Which pressure brings WSiGe (I4mm) to the wanted lattice parameter c

At which pressure does WSiGe (I4mm) reach a lattice parameter c of 8.01 Å, within 0.01 Å? I worked this out with PBEsol calculations in SIESTA. For the setting itself, the options are limited to 0, 3, 6 and 12 GPa.

Starting at 0 GPa, the calculation gave 8.05 Å.
With the current value too high, and given that pressure usually shortens the lattice parameters, the sensible next step was 3 GPa. It produced 8.01 Å.
This lands close enough to the target of 8.01 Å, and the search ended after two runs.